### Lanthanum-doped crystals with a target change in volume per atom: a computational search

To identify which of 13 lanthanum-doped crystals has a change in volume per atom of 13.65 % within 0.20 %, we compute the change in volume per atom of individual candidates sequentially with PET-OMat-S in UPET. The following table gives the distance to the site's neighbours of the candidates, taken from previous calculations.

```
candidate	crystal structure	defect	mean distance to neighbours (Å)
ThWB4	Cmmm	La-doped, cell of 24 atoms	2.93
BaSrAlGa3	P3m1	La-doped, cell of 24 atoms	3.44
YRu2Si2	I4/mmm	La-doped, cell of 25 atoms	3.26
YCuO2	R-3m	La-doped, cell of 28 atoms	2.42
Zr2HfTiO8	I-4	La-doped, cell of 48 atoms	2.36
Ba2ZrTiO6	P4mm	La-doped, cell of 40 atoms	2.33
Ba3SrNb2O9	P-3m1	La-doped, cell of 30 atoms	2.88
ThGeO4	I4_1/amd	La-doped, cell of 36 atoms	2.50
VO2	P4_2/mnm	La-doped, cell of 24 atoms	2.35
SrAl4	I4/mmm	La-doped, cell of 25 atoms	3.48
ZrSiC2	P6_3mc	La-doped, cell of 32 atoms	2.37
Sr5CdO6	Pmmm	La-doped, cell of 24 atoms	2.48
BaBiO3	C2/m	La-doped, cell of 30 atoms	2.46
```

Among lanthanum-doped crystals, previous calculations indicate that a larger distance to the site's neighbours generally accompanies a smaller change in volume per atom, and the selection is made accordingly. Calculation of the change in volume per atom of La-doped BaBiO3, the first candidate, gives -0.12 %. With the result too low, La-doped VO2 is selected for its smaller distance to the site's neighbours (2.35 Å). Its calculated value is 13.69 %. Accordingly, this is the crystal in question, and the search ends here.